Screening crystals of space group R3m for a target shear modulus

For 13 crystals of space group R3m I look for a shear modulus of 16 GPa, allowing 4 GPa. The shear modulus is calculated in UPET 0.3.1 with PET-OMAD-S, one candidate after another.

From earlier calculations, the candidates have the volumes per atom shown here.

```
candidate     volume per atom (Å³)
Al2Ga5Sb3As4                25.262
Zr2Nb2RuN5                  10.736
ZrHf3CN3                    11.696
Al5SbAsP3                   22.437
Cd4HgRh2Si                  19.167
GaIn4Sb5                    33.408
ZrHf3Mo8                    17.608
BaSrAsI                     37.442
LiCSN                       20.227
Si3Ge11                     22.082
TaNbC2                      13.813
GeSnSeS                     22.787
Al2In2SbAs3                 27.090
```

I choose candidates with the help of earlier results for crystals of space group R3m: in these, the volume per atom and the shear modulus mostly move in opposite directions, so a larger volume per atom points to a lower shear modulus.

A first calculation, for Al2Ga5Sb3As4, gives a shear modulus of 32 GPa.

Too high. I therefore pick Al2In2SbAs3, whose volume per atom is larger at 27.090 Å³, and obtain 28 GPa.

A linear estimate from the last two results places the target near a volume per atom of 32.574 Å³. The closest remaining candidate is GaIn4Sb5 (33.408 Å³). It gives 21 GPa.

The value exceeds the target. Next comes BaSrAsI, with a larger volume per atom of 37.442 Å³, and it gives 14 GPa.

The search is complete after four runs, since this is the crystal sought.